Which of these 11 cadmium-doped crystals has a substitution energy of 0.77 eV, within 0.07 eV? To answer that, the candidates were calculated one at a time with r2SCAN in GPAW 26.7.0. Previous calculations provide the change in volume per atom of all candidates, as follows:

```
candidate    crystal structure                      defect  change in volume (%)
Hg3Te2S                   P3m1  Cd-doped, cell of 24 atoms                -0.159
GaAlAs2                  P-4m2  Cd-doped, cell of 32 atoms                 1.199
Al10WMo                   P312  Cd-doped, cell of 36 atoms                 1.283
CsAl3                    I-4m2  Cd-doped, cell of 24 atoms                 0.947
Li8AlGa3Rh4              P-43m  Cd-doped, cell of 32 atoms                 1.979
LiGaTe2                  I-42d  Cd-doped, cell of 40 atoms                 0.687
MgGa3                 P6_3/mmc  Cd-doped, cell of 24 atoms                 1.487
MgCuSn            half-Heusler  Cd-doped, cell of 24 atoms                 0.491
TiAlCu2                Heusler  Cd-doped, cell of 32 atoms                 1.022
Al3As2P                   Imm2  Cd-doped, cell of 30 atoms                 1.303
Al5As4P                    R3m  Cd-doped, cell of 30 atoms                 1.226
```

The choice is guided by earlier results for cadmium-doped crystals: in those, a larger change in volume per atom mostly came with a higher substitution energy.

For the first run I took Cd-doped CsAl3, and the result is 0.12 eV.

Since the value falls short, the next candidate is Cd-doped MgGa3, whose change in volume per atom of 1.487 % is larger. The result is 0.74 eV.

This is close enough to the target of 0.77 eV, so the search ends here, after two runs.